Tuning the density of WO3 (P6/mmm) by biaxial strain in the (0001) plane

Sought: the biaxial strain in the (0001) plane that gives WO3 (P6/mmm) a density of 6.355 g/cm³ ± 0.009 g/cm³. Method: PBEsol. Program: GPAW 26.7.0. Calculations are available only at 0, +0.5, +1 and +1.5 %.

Starting at 0 %, the value obtained is 6.420 g/cm³. The result is too high. The next setting, +0.5 %, was taken on the side indicated by the fact that stretching a crystal usually lowers its density. It gave 6.360 g/cm³. This is within the tolerance of the target, and the search ends.